For SnTe (rock salt), we search for the strain along [110] under uniaxial stress that gives a volume per atom of 31.611 Å³, with a tolerance of 0.010 Å³. The calculations use vdW-DF-cx in VASP. Runs can only be done at the following settings: 0, +0.8, +1.6 and +2.4 %.

We start at 0 % and get 31.445 Å³. A value that is too low has to be corrected, and because stretching a crystal usually gives it more volume, the correction means going to +1.6 %. That run gives 31.613 Å³. That falls within the tolerance, so the search is finished.